The task is to find a crystal with a formation energy of -0.464 eV/atom, within 0.070 eV/atom, among 13 crystals of space group P-3m1. Each candidate is calculated separately with rev-vdW-DF2 in CP2K. Earlier calculations give the mean nearest-neighbour distance of every candidate. These values are collected in the following table.

```json
[
  {"candidate": "K2PtF6", "mean nearest-neighbour distance (Å)": 2.16},
  {"candidate": "Hf3Ti3Al2C4", "mean nearest-neighbour distance (Å)": 2.30},
  {"candidate": "Au2Ge2Te5", "mean nearest-neighbour distance (Å)": 2.93},
  {"candidate": "Ag2PtF6", "mean nearest-neighbour distance (Å)": 2.11},
  {"candidate": "Cs2PtF6", "mean nearest-neighbour distance (Å)": 2.24},
  {"candidate": "Rb2PtF6", "mean nearest-neighbour distance (Å)": 2.19},
  {"candidate": "Ti2SnS6", "mean nearest-neighbour distance (Å)": 2.49},
  {"candidate": "HfTi3S8", "mean nearest-neighbour distance (Å)": 2.44},
  {"candidate": "WSnS4", "mean nearest-neighbour distance (Å)": 2.52},
  {"candidate": "ZrSn3Se8", "mean nearest-neighbour distance (Å)": 2.76},
  {"candidate": "ZrPtSe2S2", "mean nearest-neighbour distance (Å)": 2.56},
  {"candidate": "In3Pd2", "mean nearest-neighbour distance (Å)": 2.78},
  {"candidate": "Na2PtF6", "mean nearest-neighbour distance (Å)": 2.10}
]
```

Earlier results for crystals of space group P-3m1 show that those with a larger mean nearest-neighbour distance mostly have a higher formation energy. This trend guides the choice of the next candidate.

We begin with ZrPtSe2S2, which gives -0.933 eV/atom. The result falls short of the target. We therefore turn to ZrSn3Se8, whose mean nearest-neighbour distance of 2.76 Å is larger. Its value is -0.570 eV/atom. By a linear estimate from the last two results, the target corresponds to a mean nearest-neighbour distance near 2.82 Å. The closest remaining candidate is In3Pd2 (2.78 Å), which yields -0.417 eV/atom. With this result the target is met within the tolerance. This crystal is the answer, and the search took three runs.